The band gap of Ba2TaBiS6 (Fm-3m) is to be brought to 1.702 eV, within 0.030 eV, by choosing the pressure. The calculations use GPAW with HSE06@PBE. The geometries come from an earlier relaxation with PBEsol. Calculations can be done at 0, 2, 4 and 8 GPa and at no other setting.

At 0 GPa, the first run gives 2.026 eV. A value that is too high at the outermost setting leaves a single direction open. The search therefore continues with 2 GPa and obtains 1.879 eV.

A linear estimate from the last two runs puts the target at about 4.4 GPa. The nearest available setting, 4 GPa, gives 1.720 eV. This is within the tolerance, and the search ends.